## A search for a given transverse speed of sound among crystals that contain silver

Which of 9 crystals that contain silver has a transverse speed of sound of 1.93 km/s, within 0.03 km/s? The transverse speed of sound is calculated with PET-OMAD-S in UPET, one candidate at a time.

For every candidate, the mean atomic mass is already available:

\begin{tabular}{lr}
\hline
candidate & mean atomic mass (u) \\
\hline
ZnCuAgSnTe4 (Aem2) & 108.2 \\
In7Cu2Ag2Au (P2) & 112.0 \\
CuAg3Ge2S6 (P1) & 60.4 \\
TaAgO3 (R-3c) & 67.4 \\
AgSbSeS (R3m) & 85.2 \\
GaAg2BS4 (I-4) & 53.1 \\
Cu2AgAu (P4/mmm) & 108.0 \\
AlCuAg (C2/m) & 66.1 \\
Cu2AgPd (P4/mmm) & 85.3 \\
\hline
\end{tabular}

For crystals that contain silver, the mean atomic mass and the transverse speed of sound mostly move in opposite directions in earlier results, with a higher mean atomic mass going with a lower transverse speed of sound. The choice below follows this.

As a first candidate, TaAgO3 gives 2.79 km/s.

Since the result is too high, we pick a crystal with a higher mean atomic mass, namely ZnCuAgSnTe4 (108.2 u), and get 1.57 km/s.

With the value below the target, Cu2AgPd is chosen for its lower mean atomic mass of 85.3 u. It yields 2.15 km/s.

With the value above the target, Cu2AgAu is chosen for its higher mean atomic mass of 108.0 u. It yields 1.77 km/s.

The search ends here with no crystal found. The results and the guiding rule indicate that reaching the target of 1.93 km/s would need a mean atomic mass between 85.3 u and 108.0 u. None of the remaining candidates has a mean atomic mass in that interval. Closest was Cu2AgAu, at 1.77 km/s.